At which pressure does the lattice parameter a of InAgSi2O6 (I-42m) reach 5.0357 Å, within 0.0070 Å? PBE calculations in VASP answer this. No setting other than 0, 4, 8 and 12 GPa can be run.

The run at 0 GPa comes first and returns 5.0904 Å. So far the result is too high, and pressure usually shortens the lattice parameters. The search therefore moves to 4 GPa and obtains 5.0513 Å. The value moved toward the target without reaching it. Going further, to 12 GPa, gives 4.9864 Å. Since the runs at 4 GPa and 12 GPa bracket the target, we try 8 GPa in between and get 5.0170 Å. Neither 4 GPa nor 8 GPa, two neighbouring settings, gives a result within the tolerance, although 5.0357 Å lies between their results. 4 GPa comes closest with 5.0513 Å. The interpolated setting is about 5.8 GPa.